At which pressure does the change in volume per atom of Al3Pt2 (P-3m1) reach −4.526 %, within 0.300 %? Calculations with PBE in GPAW 26.7.0 answer this. Runs are available only at 4, 8, 12 and 16 GPa.

The run at 4 GPa comes first and gives −2.459 %.

With the extreme setting, the first result was too high. The search therefore continued on the one remaining side with 8 GPa, which gave −4.618 %.

The target of −4.526 % is met within the tolerance, and the search is complete.